Which share of Te replaced by Se brings Ge2SnTe3 (Cm) to the wanted volume per atom

I searched for the share of Te replaced by Se at which the volume per atom of Ge2SnTe3 (Cm) is 27.1 Å³, give or take 0.2 Å³, using PBEsol in the unnamed code. The setup allows runs at 0, 33.3, 50, 83.3 and 100 %, but not at any other setting.

At 0 %, the first result was 27.9 Å³. After the first result came back too high at an end of the range, the search could only go one way. 50 % was next in line and returned 25.9 Å³. A straight line through the last two runs reaches the target at about 20 %. The nearest setting available is 33.3 %, which gave 26.7 Å³. Neither of the adjacent settings 0 % and 33.3 % gets within the tolerance, although 27.1 Å³ lies between what they give. The best of them is 33.3 %, with 26.7 Å³. By linear interpolation the target would be reached at about 22 %, which is not one of the available settings.